Finding the biaxial strain in the (0001) plane that gives W2SeS3 (P3m1) a chosen minimum direct gap

The aim is to find the biaxial strain in the (0001) plane at which W2SeS3 (P3m1) has a minimum direct gap of 1.37 eV, within 0.01 eV. The runs were made with PBE+D3(BJ) in the unnamed code. The choice is limited to -1, -0.5, 0, +0.5 and +1 %, since these are the only settings at which runs can be made.

A first run is made at 0 %. It gives 1.44 eV.

The value is above the target, and a single run does not show which way to go. A second run at +1 % gives 1.30 eV.

Following a straight line through the last two runs, the target lies near +0.50 %. The next run uses +0.5 %, the nearest setting, and gives 1.36 eV.

This is close enough to the target to fall within the tolerance, and the search finishes with three runs.